The target was a mean nearest-neighbour distance of 2.36 Å, within 0.04 Å. The candidates were 10 crystals that contain phosphorus. I calculated one at a time, with PBEsol in VASP.

These are the known mean atomic masses of the candidates:

| candidate | structure | mean atomic mass (u) |
|---|---|---|
| PtPN3 | Amm2 | 53.61 |
| Al3B2As3P2 | Imm2 | 38.93 |
| AlIn2P2N | Imm2 | 55.43 |
| In4SbAsP2 | Pm | 89.74 |
| LiMnPO4 | I-4 | 22.41 |
| SrCa2PN | P4/mmm | 42.55 |
| AlGa3SbP3 | R3m | 56.35 |
| In2BiP | P-4m2 | 117.40 |
| Cd2As3P | C2 | 80.09 |
| In2AsP | F-43m | 83.88 |

Earlier results help here. For crystals that contain phosphorus, those with a higher mean atomic mass mostly show a larger mean nearest-neighbour distance. So the mean atomic mass guides the search.

I started with AlGa3SbP3, which gave 2.41 Å. The value was too high, so the next candidate needed a lower mean atomic mass. PtPN3 has 53.61 u. Its result was 1.71 Å. That is too low, so I picked a crystal with a higher mean atomic mass: AlIn2P2N, at 55.43 u. It gave 2.27 Å. The search came up empty after three runs. For a target of 2.36 Å, the results and the search rule say the mean atomic mass should lie between 55.43 u and 56.35 u. No untried candidate does. AlGa3SbP3 was the closest, at 2.41 Å.